Task: among 14 crystals of space group Pm, find one whose mean nearest-neighbour distance is 2.493 Å, within 0.030 Å. Candidates are computed one after another. We use LDA in VASP. The table below lists the known mean atomic mass of each candidate.

```json
[
  {"candidate": "FeCo2NiB4", "mean atomic mass (u)": 34.46},
  {"candidate": "W3MoTe5Se3", "mean atomic mass (u)": 126.87},
  {"candidate": "HfGe3Sn4N8", "mean atomic mass (u)": 61.45},
  {"candidate": "Mn3Re3Sn2", "mean atomic mass (u)": 120.11},
  {"candidate": "Al2In8SbAs3P6", "mean atomic mass (u)": 75.24},
  {"candidate": "Zr2NiPtSi4", "mean atomic mass (u)": 68.57},
  {"candidate": "Ta3VO10", "mean atomic mass (u)": 53.84},
  {"candidate": "AlInBiP", "mean atomic mass (u)": 95.44},
  {"candidate": "V2W3C2N3", "mean atomic mass (u)": 71.94},
  {"candidate": "SiPb2N4", "mean atomic mass (u)": 71.22},
  {"candidate": "ZrSi5N8", "mean atomic mass (u)": 24.55},
  {"candidate": "NiPt7Si6Ge2", "mean atomic mass (u)": 108.63},
  {"candidate": "PdPt3Si4", "mean atomic mass (u)": 100.50},
  {"candidate": "MgZnCd4Se6", "mean atomic mass (u)": 84.43}
]
```

Among crystals of space group Pm, a higher mean atomic mass mostly goes with a larger mean nearest-neighbour distance. Earlier results show this. We use it to pick the next candidate.

We start with Ta3VO10. The result is 1.867 Å.

Too low. The next candidate needs a higher mean atomic mass. We take NiPt7Si6Ge2, at 108.63 u. The result is 2.387 Å.

A linear estimate asks for a mean atomic mass of about 119.80 u. Of the remaining crystals, Mn3Re3Sn2 is nearest, with 120.11 u. This gives 2.512 Å.

That is the crystal we wanted. The search took three runs.